We ask at which share of In replaced by Al the band gap of Ga3In5N8 (P-4) reaches 1.609 eV, within 0.100 eV, and answer with PBE calculations in ABINIT 10.8.3. Runs are available at 20, 60, 80 and 100 % and at no other setting.

We start at 80 % and obtain 2.291 eV.

Too high so far. Lacking a direction from a single run, we calculate at 60 % and obtain 1.653 eV. This is within the tolerance, so the search ends.